## Biaxial strain in its plane and the maximum zone-centre phonon frequency without LO shift of VSe2 (single layer)

We search for the biaxial strain in its plane that brings the maximum zone-centre phonon frequency without LO shift of VSe2 (single layer) to 332.6 cm⁻¹ within 1.0 cm⁻¹, using PBEsol in SIESTA. We can run calculations only at 0, +0.8, +1.6 and +2.4 %.

At 0 %, the first run yields 349.6 cm⁻¹. The search opens at the extreme end of the range, and the result there is too high. That leaves settings on one side only. We run +1.6 % next and obtain 332.0 cm⁻¹.

That meets the target of 332.6 cm⁻¹ within the tolerance, and the search stops. Exactly 332.6 cm⁻¹ falls at approximately +1.545 % when we interpolate between runs.